Tuning the in-plane stress of AlGaIn2O6 (R3) by varying the biaxial strain in the (0001) plane

In this example, the biaxial strain in the (0001) plane is sought at which the in-plane stress of AlGaIn2O6 (R3) reaches 2.5 GPa, within 0.6 GPa. The question is answered by calculations with MACE-MPA-0 in MACE. Calculations can be run only at the following settings: -1.6, -0.8, +0.8 and +1.6 %.

The first run is made at +1.6 %, and a value of 5.7 GPa is obtained. So far the result is too high. It is known that more stretching needs more tensile stress. Accordingly, -0.8 % is tried next, and -3.1 GPa is obtained. From the last two runs, a straight line gives about +0.73 % for the target. The closest available setting, +0.8 %, is chosen, and 2.9 GPa is found. The target is therefore met within the tolerance, and the search ends here after three runs.